Which of 15 crystals of space group Imm2 that contain phosphorus has a minimum optical phonon frequency of 60.2 cm⁻¹, within 4.0 cm⁻¹? The candidates are calculated one by one with PET-OMAD-S in UPET 0.3.1.

The table below gives, for each candidate, the volume per atom from earlier calculations.

```
candidate    volume per atom (Å³)
Al3SbAsP                    23.91
B3P2N                        9.52
In2B3P5                     15.99
Ga2In3As2P3                 24.25
Al2InAsP2                   22.78
B3SbAsP                     14.16
Al3AsP2                     21.22
In3SbAsP                    29.23
Al5P4N                      17.97
Al3AsPN                     17.08
In3AsP2                     26.30
InB2PN2                     16.37
NbAs2PI2                    26.38
In2BAsP2                    20.75
Ga3SbAsP                    23.57
```

Within crystals of space group Imm2 that contain phosphorus, earlier results show a lower minimum optical phonon frequency mostly accompanying a larger volume per atom, which guides the selection.

For Ga2In3As2P3, the first candidate, the calculated minimum optical phonon frequency is 42.9 cm⁻¹. The result lies below the target. Moving to a smaller volume per atom, the next candidate is Al2InAsP2, at 22.78 Å³, and it gives 75.2 cm⁻¹. A straight line through the last two results puts the target at a volume per atom of about 23.46 Å³. Ga3SbAsP comes nearest among those left, at 23.57 Å³. It gives 62.2 cm⁻¹. The result matches the target of 60.2 cm⁻¹, so this is the crystal that was looked for.